At what pressure does NaN3 (R-3m) get a mean nearest-neighbour distance of 1.476 Å, within 0.003 Å? Calculations with PET-OMat-S in UPET answer that. Settings other than 0, 3, 6 and 9 GPa could not be run, so only those values are covered.

The first run, at 0 GPa, gives 1.525 Å. So far the result is too high, and pressure usually brings the atoms closer together. That points to 6 GPa, and running it gave 1.483 Å. Still short of the target after a step the right way, so the run goes on to 9 GPa. It gives 1.470 Å. In the end no available setting works. The target, 1.476 Å, lies between the results of the neighbouring settings 6 GPa and 9 GPa, and both fall outside the tolerance. 9 GPa is closest, at 1.470 Å, and a straight-line estimate between the two puts the target near 7.6 GPa.

For reference, this table lists every run from the steps above, in order.

| pressure (GPa) | mean nearest-neighbour distance (Å) |
|---|---|
| 0 | 1.525 |
| 6 | 1.483 |
| 9 | 1.470 |